The band gap of crystals of space group Fm-3m: a targeted search

The question addressed here is which of 10 crystals of space group Fm-3m reaches a band gap of 0.74 eV, allowing a deviation of 0.10 eV. Candidates were calculated singly with LDA in VASP 6.6.1. The crystal structures used here had previously been relaxed with r2SCAN.

For every candidate, the mean atomic mass is known beforehand and given below.

\begin{tabular}{lr}
\hline
candidate & mean atomic mass (u) \\
\hline
HfNbPb2O6 & 78.2 \\
Cs2TaBr6 & 102.9 \\
Rb2PdCl6 & 54.5 \\
K2TaBiO6 & 56.4 \\
Cs3AlF6 & 54.0 \\
Rb2TaBr6 & 92.4 \\
Sr2SiGeO6 & 37.2 \\
Ba2ZrTiO6 & 51.0 \\
HfSnPb2O6 & 80.8 \\
Ba2NbRuO6 & 56.5 \\
\hline
\end{tabular}

Among crystals of space group Fm-3m, a higher mean atomic mass has in earlier results mostly gone together with a smaller band gap, and the search makes use of this. The value obtained for Ba2NbRuO6, the starting candidate, is 0.00 eV. As the result falls short of the target, the search moves to a lower mean atomic mass. The next candidate, Ba2ZrTiO6 (51.0 u), yields 2.27 eV. Linear estimate from the last two points: target at a mean atomic mass of about 54.7 u. Closest remaining candidate: Rb2PdCl6, at 54.5 u. Result: 1.09 eV. To lower the result, a candidate with a higher mean atomic mass is needed. K2TaBiO6, at 56.4 u, gives 0.71 eV. Since the value is within the tolerance, this crystal is identified as the one sought, and no further candidates need to be examined.